It is to be determined which of 9 crystals of space group Fm-3m that contain oxygen reaches an isotopically pure lattice thermal conductivity at 300 K of 3.85 W/(m K), with a tolerance of 0.10 W/(m K). The calculations are run one candidate at a time in UPET 0.3.1, with PET-OMAD-S. From earlier calculations, the following values of transverse speed of sound are available for the candidates:

```
candidate  transverse speed of sound (km/s)
Ba2ZnTeO6                              3.03
Ba2ZrTiO6                              3.98
Sr6HfO8                                3.33
Ba2ZnWO6                               2.74
Ba2TiSnO6                              3.84
Sr6ZrO8                                3.37
Ba2HfTiO6                              3.74
Sr6SnO8                                3.21
Sr6TiO8                                3.70
```

For crystals of space group Fm-3m that contain oxygen, earlier results indicate that the isotopically pure lattice thermal conductivity at 300 K is mostly higher when the transverse speed of sound is higher. This trend was applied when selecting candidates.

A first calculation for Ba2HfTiO6 yields 6.55 W/(m K). The result is above the target. Ba2ZnWO6, whose transverse speed of sound is lower (2.74 km/s), is calculated next, and 3.80 W/(m K) is obtained. This crystal matches the target of 3.85 W/(m K) within the tolerance and is taken as the result of the search.